At which biaxial strain in the (001) plane does the strain normal to the plane of CaS (rock salt) reach 0.6 %, within 0.1 %? PBE calculations in GPAW answer this. Calculations are available only at the following settings: -1.5, -0.75, +0.75 and +1.5 %.

The first run, at +0.75 %, gives -0.3 %. Because a crystal that is stretched in a plane usually gets thinner across it and the value so far is too low, -0.75 % is the setting to try next. It gives 0.3 %.

The last two runs, joined by a straight line, meet the target at about -1.50 %. The run at -1.5 %, the nearest available, gives 0.6 %. The result meets the target of 0.6 % within the tolerance, so no further run is needed. The search took three runs.